Which of the crystals of space group I-4m2 that contain sulfur has the density we want

Here's the question. We have 14 crystals of space group I-4m2 that contain sulfur. Which one has a density of 4.8 g/cm³, within 0.1 g/cm³? We calculate the density with LDA in CP2K 2026.2, one candidate at a time. The table lists the mean atomic mass for each candidate. We have those numbers already.

| candidate | mean atomic mass (u) |
|---|---|
| Hg3SeS2 | 124.1 |
| Ga2CuPS2 | 49.7 |
| Hg3Pb2S5 | 117.6 |
| Zn2CdS3 | 56.6 |
| Mg3SeS2 | 36.0 |
| ScGeSbS4 | 52.5 |
| YInMoSnS8 | 56.2 |
| MgZn2SeS2 | 49.7 |
| YInMoSiS8 | 48.7 |
| YInMoGeS8 | 52.4 |
| YGeSbS4 | 58.8 |
| GeSb2S4 | 63.5 |
| Zn3SeS2 | 56.5 |
| Sc2GeS4 | 41.5 |

In crystals of space group I-4m2 that contain sulfur, earlier results link the two. A higher mean atomic mass mostly means a higher density. We let that steer the choice.

Let's begin with ScGeSbS4. We get 4.2 g/cm³. Below target. Next is GeSb2S4, whose mean atomic mass is higher, at 63.5 u. We get 4.8 g/cm³. That is within the tolerance of the target. So we have found it, after two runs.